Strain along [100] under uniaxial stress required for a target minimum direct gap in AlInAsP (Pmm2)

The question addressed is at which strain along [100] under uniaxial stress the minimum direct gap of AlInAsP (Pmm2) comes to 0.98 eV, within 0.01 eV. It is answered with PBEsol calculations in VASP. Calculations can be carried out at -2, -1, 0, +1 and +2 % and at no other settings.

A first run is made at 0 % and gives 1.03 eV.
A second run at +1 % is needed, because the first value is too high and one run gives no direction. It yields 1.06 eV.
By linear estimate, the target should be reached at about −1.7 %. The next run is therefore made at −2 %, which gives 0.93 eV.
From a straight line through the two most recent results, the target is expected near −0.8 %. At −1 %, the closest available setting, 0.98 eV is obtained.
This lies within the tolerance of the target, and the search is stopped here.